# Screening crystals of space group P-3m1 that contain antimony for a target maximum zone-centre phonon frequency without LO shift

Calculations with MACE-MPA-0 in MACE 0.3.16 were made one candidate at a time to find which of 11 crystals of space group P-3m1 that contain antimony had a maximum zone-centre phonon frequency without LO shift of 172 cm⁻¹, with a tolerance of 4 cm⁻¹.

For each candidate, the bulk modulus was available from previous calculations, as the table shows.

```
candidate   bulk modulus (GPa)
Lu3Sb2S                     71
Y3Sb2S                      64
GaIn2SbAs2                  57
CrPtSb2                     87
La3Sb2S                     55
Ti3SbO2                    181
Bi2SbTe2S                   50
GaIn2Sb3                    47
GdMn2Sb2                    48
Sc3Sb2S                     67
In2AuSb3                    43
```

Earlier results for crystals of space group P-3m1 that contain antimony had shown that those with a higher bulk modulus mostly had a higher maximum zone-centre phonon frequency without LO shift, and this guided the choice.

Starting with Ti3SbO2, the calculation gave 354 cm⁻¹.

Since the result was too high, the search moved to CrPtSb2, a crystal with a lower bulk modulus of 87 GPa. Its value was 179 cm⁻¹.

A straight line through the two most recent results met the target at a bulk modulus of about 83 GPa. Since Lu3Sb2S came nearest with 71 GPa, it was taken next and gave 211 cm⁻¹.

For Lu3Sb2S, the value moved away from the target rather than toward it. This showed that the bulk modulus did not decide everything, and the search was continued. As the value was above the target, GdMn2Sb2 was calculated next, having a lower bulk modulus, 48 GPa. It gave 171 cm⁻¹.

This crystal was therefore the one sought, and the search ended after four runs.